## Effective hole mass screening of crystals that contain hafnium

Goal: pick, from 15 crystals that contain hafnium, a crystal with an effective hole mass of 0.90 mₑ within 0.08 mₑ. The effective hole mass comes from r2SCAN runs in the unnamed code, one candidate at a time. We already know the band gap of each candidate from earlier calculations, listed here.

```
candidate  structure  band gap (eV)
HfGeS4        I4_1/a           0.35
HfGeO4          Cmmm           2.26
ZrHf2SnO8      I-42m           4.44
Hf2GeN4        I-42d           2.11
HfSiGe2O8         Pm           2.52
HfTiSe4         P2_1           0.32
HfGeO4          C2/m           4.26
Hf2GeSnO8       Immm           2.69
Hf2SiGeO8      I-4m2           5.69
ZrHfGe2O8         Cm           4.54
HfCd2SnO6         R3           2.60
HfTi3O8         C2/m           2.34
Hf3N2O3         Cmcm           3.73
HfSiGe2O8       Cmm2           3.11
Zr2HfSnO8      I-42m           4.45
```

Earlier results for crystals that contain hafnium show that a larger band gap mostly goes with a larger effective hole mass. This guides the choice of the next candidate.

We start with ZrHfGe2O8, which gives 2.85 mₑ. To bring the value down, we pick a crystal with a smaller band gap, HfGeS4 at 0.35 eV. It gives 0.63 mₑ. That is too low, so the next candidate has a larger band gap: Hf2GeN4, at 2.11 eV. It gives 0.86 mₑ. This crystal meets the target of 0.90 mₑ, so the search ends after three runs.